Calculations with PBEsol in VASP were used to determine at which pressure the mean nearest-neighbour distance of CsCl (CsCl type) comes to 3.476 Å, within 0.020 Å. Runs are available at 0, 1.5, 3, 4.5 and 6 GPa and at no other settings, which means the setting in question can only be one of these.

The initial run is made at 0 GPa and gives 3.526 Å. It is known that pressure usually brings the atoms closer together. With the current value too high, this pointed the search toward 1.5 GPa, and the run there gave 3.447 Å. Although 3.476 Å falls between the results of the adjacent settings 0 GPa and 1.5 GPa, neither lies within the tolerance, so the search ends without a match. The best available setting is 1.5 GPa, giving 3.447 Å, and interpolating linearly between the two results gives about 0.9 GPa.